Searching crystals of space group R3 for a given formation energy

Question: which of 17 crystals of space group R3 has a formation energy of -1.76 eV/atom, within 0.10 eV/atom? Formation energy was calculated one candidate at a time with SevenNet-l3i5 in SevenNet. Known mean nearest-neighbour distances from earlier calculations, per candidate:

```json
[
  {"candidate": "Ti3AlO6", "mean nearest-neighbour distance (Å)": 1.95},
  {"candidate": "TiCd2SnO6", "mean nearest-neighbour distance (Å)": 2.05},
  {"candidate": "AlB6Sb7", "mean nearest-neighbour distance (Å)": 2.33},
  {"candidate": "Ta3Nb3HgSn", "mean nearest-neighbour distance (Å)": 2.72},
  {"candidate": "FeCo3Si4", "mean nearest-neighbour distance (Å)": 2.31},
  {"candidate": "Pd4Si3Ge", "mean nearest-neighbour distance (Å)": 2.58},
  {"candidate": "Y3Al4GaO12", "mean nearest-neighbour distance (Å)": 1.95},
  {"candidate": "NaLiTa2O6", "mean nearest-neighbour distance (Å)": 2.00},
  {"candidate": "Ti2Al9NiPt3", "mean nearest-neighbour distance (Å)": 2.55},
  {"candidate": "Ru8Si7Ge", "mean nearest-neighbour distance (Å)": 2.40},
  {"candidate": "HfZn2SnO6", "mean nearest-neighbour distance (Å)": 2.02},
  {"candidate": "Nb3AlPtMo3", "mean nearest-neighbour distance (Å)": 2.61},
  {"candidate": "LiAlSn2O6", "mean nearest-neighbour distance (Å)": 1.99},
  {"candidate": "Ru4GeSn3", "mean nearest-neighbour distance (Å)": 2.56},
  {"candidate": "AlInO3", "mean nearest-neighbour distance (Å)": 1.97},
  {"candidate": "ScTiGa2O6", "mean nearest-neighbour distance (Å)": 1.97},
  {"candidate": "SiGeSn2O6", "mean nearest-neighbour distance (Å)": 1.89}
]
```

Earlier results for crystals of space group R3 show that those with a larger mean nearest-neighbour distance mostly have a higher formation energy. That guides the choice here.

First candidate: Ti3AlO6, with a formation energy of -2.89 eV/atom.

That is below target. Next is AlB6Sb7, with a larger mean nearest-neighbour distance of 2.33 Å. Result: 0.34 eV/atom.

Linear estimate from the last two points: mean nearest-neighbour distance about 2.08 Å. Nearest candidate left: TiCd2SnO6 at 2.05 Å. Result: -1.82 eV/atom.

This crystal meets the target within the tolerance. Total: three runs.